## A wanted elastic constant C12 sought among crystals of space group P3m1 that contain phosphorus

The search concerns 9 crystals of space group P3m1 that contain phosphorus, of which one with an elastic constant C12 of 52.3 GPa (within 1.0 GPa) is wanted. Each elastic constant C12 is calculated separately with PBEsol in VASP.

The table below lists the volume per atom of the candidates as known from earlier calculations.

```
candidate    volume per atom (Å³)
In4SbAs2P                   29.04
GaB2As2P                    15.58
Al3AsP2                     21.25
Al3As2P                     22.08
Al2InPN2                    15.17
Al4Ga2As5P                  22.41
Rb2Au6P2IBr                 29.66
NaLi5P2                     15.85
Al3SbP2                     23.15
```

Earlier results for crystals of space group P3m1 that contain phosphorus show that a larger volume per atom mostly goes with a lower elastic constant C12. This is used to guide the choice.

Al3As2P is calculated first and yields 49.5 GPa. This is too low, so a crystal with a smaller volume per atom is taken next: NaLi5P2, with 15.85 Å³. It gives 19.7 GPa. With NaLi5P2, the search moves away from the target despite the rule of thumb, indicating that the volume per atom is not all that counts. Further candidates are considered. As the value is too low, Al2InPN2 is calculated next, its volume per atom being smaller at 15.17 Å³. The result is 86.2 GPa. The result exceeds the target, and a candidate with a larger volume per atom is therefore chosen, namely GaB2As2P (15.58 Å³). It yields 52.2 GPa. This crystal matches the target of 52.3 GPa, and the search is stopped.